In this example we had 16 crystals that contain germanium and wanted to find one with a Debye temperature of 460.84 K, within 9.00 K. We calculated the Debye temperature with PBEsol in GPAW 26.7.0, one candidate at a time.

The mean atomic mass of each candidate was known beforehand and is listed below.

```
candidate       structure  mean atomic mass (u)
Si10GeSn               Pm                 39.35
Nb2Co2SiGe          P-4m2                 67.40
MgGeCS               Pmm2                 35.25
SiGe11                 Cm                 68.92
ZnGeAsP        I2_12_12_1                 60.98
ZrHfSiGe           P4/mmm                 92.61
TiTaGe2              Amm2                 93.52
Ba3Ge2           P4_32_12                111.45
Li4Ga4SiGe3         P-43m                 46.05
TiWGe               P-62m                101.45
Si5Ge3               Amm2                 44.79
HfNiGe       half-Heusler                103.27
ZrTaGe2              R-3m                104.36
Si2GeO6                Cm                 24.98
NbRhGe       half-Heusler                 89.48
Ge2SeS               R-3m                 64.07
```

Our choice was guided by earlier results for crystals that contain germanium. In those, a higher mean atomic mass had mostly come with a lower Debye temperature. The first candidate was ZrTaGe2, and its Debye temperature came out as 317.98 K. Since the value was too low, the next candidate needed a lower mean atomic mass. We took SiGe11 (68.92 u), which gave 365.05 K. Too low. We moved to a crystal with a lower mean atomic mass and chose Si5Ge3, at 44.79 u. Its result was 406.99 K. We were below the target. Following the rule of thumb, we tried MgGeCS, whose mean atomic mass of 35.25 u is lower. The result was 447.52 K. Using a linear estimate from the last two results, we expected the target at a mean atomic mass of about 32.11 u. Among the remaining candidates, Si2GeO6 was nearest, at 24.98 u. It gave 828.36 K. After five runs, the search ended without finding the crystal. The results, together with the rule we followed, put its mean atomic mass between 24.98 u and 35.25 u. None of the remaining candidates lay in that window. The nearest value we obtained was 447.52 K, for MgGeCS.